TiC (P6_3/mmc): setting the volume per atom by biaxial strain in the (10-10) plane

The goal is the biaxial strain in the (10-10) plane at which TiC (P6_3/mmc) has a volume per atom of 11.723 Å³, to within 0.020 Å³. Runs use PBEsol in VASP 6.6.1. Runs are restricted to -2, -1, 0, +1 and +2 %, and no other settings can be requested.

At -2 %, the calculation gives 11.596 Å³.

So far the result is too low. It is known that stretching a crystal usually gives it more volume, so -1 % is the next setting to try. It gives 11.711 Å³. This is within the tolerance, so the search ends.